# Finding the share of Ti replaced by Pb that gives Ti2AlN (P6_3/mmc) a chosen lattice parameter a

This section describes a search for the share of Ti replaced by Pb that brings the lattice parameter a of Ti2AlN (P6_3/mmc) to 2.9878 Å, within a tolerance of 0.0020 Å. All runs used r2SCAN in the unnamed plane-wave code. The setting can take only the values 0, 2.78, 6.25 and 25 %, and no other values were available for the calculations.

We started at 2.78 %, which gives 2.9833 Å.

The result is too low, but with only one point the direction of change is unknown. A second run at 0 % gives 2.9776 Å.

A straight line through the last two runs reaches the target at about 5.0 %. The nearest available setting is 6.25 %, which gives 2.9880 Å.

This is within the tolerance, so the search is complete.